## Matching a target lattice parameter a in GaS (R-3m) through the share of Ga replaced by In

Which share of Ga replaced by In brings the lattice parameter a of GaS (R-3m) to 6.61 Å, give or take 0.03 Å? The calculations below, done with r2SCAN+D3(BJ) in VASP, settle it. Settings other than 0, 25, 50, 75 and 100 % could not be run, so only those values are covered.

Starting at 50 %, the result is 6.46 Å. That is too low, and one run doesn't show which way to go, so the second run is at 0 %. It gives 6.21 Å.

Based on a straight line through the previous two runs, about 80 % should do it. Running at 75 %, the nearest option, gives 6.60 Å. That is within tolerance of the target, so the search stops here.